This workflow searches 16 crystals that contain molybdenum for one whose density equals 9.3 g/cm³ to within 0.2 g/cm³, calculating candidates one after another with LDA in SIESTA.

Already known for every candidate, the mean atomic mass is given in the following table.

<table>
<tr><th>candidate</th><th>mean atomic mass (u)</th></tr>
<tr><td>NbW2MoC4 (Cmm2)</td><td>76</td></tr>
<tr><td>TaMo3Te3Se5 (Pm)</td><td>104</td></tr>
<tr><td>Ni2Mo2SiGe3 (Pm)</td><td>69</td></tr>
<tr><td>NbMo (Cmmm)</td><td>94</td></tr>
<tr><td>TaMoTe4 (P-6m2)</td><td>131</td></tr>
<tr><td>TiMo3 (Cmmm)</td><td>84</td></tr>
<tr><td>TiMoN (R3m)</td><td>53</td></tr>
<tr><td>WMoSb2I2 (P-6m2)</td><td>130</td></tr>
<tr><td>W3MoO12 (I4mm)</td><td>52</td></tr>
<tr><td>MoB2 (P6/mmm)</td><td>39</td></tr>
<tr><td>TiMoTe2Se2 (Pm)</td><td>93</td></tr>
<tr><td>WMo4As4P (Cm)</td><td>90</td></tr>
<tr><td>WMo3S8 (Pm)</td><td>61</td></tr>
<tr><td>Pt3Mo (I4/mmm)</td><td>170</td></tr>
<tr><td>W3MoS8 (Imm2)</td><td>75</td></tr>
<tr><td>WMo3Te8 (Pm)</td><td>124</td></tr>
</table>

In earlier results for crystals that contain molybdenum, crystals whose mean atomic mass is higher mostly have a density that is higher, which serves as a guide for the selection. For TiMoN, the first crystal calculated, the density is 7.4 g/cm³. With the last result too low, W3MoS8 is chosen next for its higher mean atomic mass of 75 u. Its calculation gives 7.4 g/cm³. Since the result lies below the target, a crystal with a higher mean atomic mass is taken next: NbMo, at 94 u, which gives 9.8 g/cm³. From the last two points, a linear estimate suggests a mean atomic mass of roughly 90 u. The candidate nearest to this is WMo4As4P, with 90 u, and its result is 9.6 g/cm³. With the last result too high, TiMo3 is chosen next for its lower mean atomic mass of 84 u. Its calculation gives 9.2 g/cm³. This crystal satisfies the target within the tolerance, which ends the search after five runs.